Tuning of the band gap of GeSnS4 (P2/m) by shear strain between [010] and [001]

For GeSnS4 (P2/m), the shear strain between [010] and [001] giving a band gap of 1.40 eV within 0.01 eV is located with TASK calculations in GPAW. Prior to these calculations, the structures had been relaxed with PBE+D3(BJ). Calculations can be carried out only at 0, +2.25, +4.5 and +6.75 %.

The calculation at 0 % yields 1.46 eV.

A result above the target was obtained at the very first setting, which lay at one end of the range. Only one direction was therefore left open, and +2.25 % was run next, giving 1.40 eV.

With this, 1.40 eV is matched within the tolerance after two runs, and the search is closed.